### Search among crystals of space group I4/mmm for a target bulk modulus

This search runs through 10 crystals of space group I4/mmm one at a time, calculating the bulk modulus with MACE-MPA-0 in MACE, until one gives 180.94 GPa within 8.00 GPa.

From earlier calculations, the mean nearest-neighbour distance is known for each candidate. The values are:

| candidate | mean nearest-neighbour distance (Å) |
|---|---|
| Ta2NbC3 | 2.230 |
| YSc2InN4 | 2.311 |
| Fe4Ni4Ir | 2.531 |
| TaMo2 | 2.750 |
| CsRb5Br2O2 | 3.023 |
| Ni3Cu4 | 2.511 |
| ZrTiNb2O8 | 2.164 |
| Co2Cu | 2.461 |
| TaAs2 | 2.769 |
| ZrMn4Al8 | 2.577 |

The search is guided by earlier results for crystals of space group I4/mmm, in which a larger mean nearest-neighbour distance mostly came with a lower bulk modulus.

First, ZrTiNb2O8 is calculated. Result: 254.37 GPa. The value is too high. The candidate YSc2InN4 has a larger mean nearest-neighbour distance, 2.311 Å, and its result is 184.51 GPa. The crystal meets the criterion, so no further candidate is needed. Total: two runs.